This section determines the strain along [11-20] under uniaxial stress that brings the transverse strain of SiO2 (P6_222) to -0.7 %, to within 0.1 %, using PET-OMAD-S as implemented in UPET. Calculations are available only at the settings -2, -1, +1 and +2 %.

The first run, at +1 %, gives -0.3 %.

At this stage the value was too high. It is known that a crystal that is stretched in one direction usually shrinks across it. The search therefore turned to +2 %, and the result was -0.7 %. This meets the target of -0.7 % within the tolerance, and the search concludes after two runs.